Finding the strain along [11-20] under uniaxial stress at which Ni3Sn2PCl (R3m) has the desired density

For Ni3Sn2PCl (R3m), the strain along [11-20] under uniaxial stress is sought at which the density equals 6.77 g/cm³ to within 0.01 g/cm³. The calculations use PBE in VASP 6.6.1. Only the settings -2, -1, 0, +1 and +2 % are available for runs.

The first run, at 0 %, gives 6.71 g/cm³. It is known that stretching a crystal usually lowers its density. With the current value too low, this points to -1 % as the next setting, which gives 6.74 g/cm³. Drawing a straight line through the last two results places the target at about -2.0 %. The run is made at -2 %, the nearest setting, and gives 6.77 g/cm³. Since this is within the tolerance, the search is closed, having taken three runs in total.